**Biaxial strain in the (010) plane as a handle on the strain normal to the plane of Pt2SiGe (Pmn2_1)**

For Pt2SiGe (Pmn2_1), we want the biaxial strain in the (010) plane that gives a strain normal to the plane of 1.597 % within 0.200 %. Calculations with SevenNet-l3i5 in SevenNet 0.13.0 settle this. Keep in mind that runs can be done only at -1, -0.5, +0.5 and +1 %.

The search begins with a run at -0.5 %, which gives 0.802 %.

The current result is too low. We know that a crystal that is stretched in a plane usually gets thinner across it, so we move to -1 %, and the value there is 1.656 %.

That is close enough to the target of 1.597 %, and the search stops.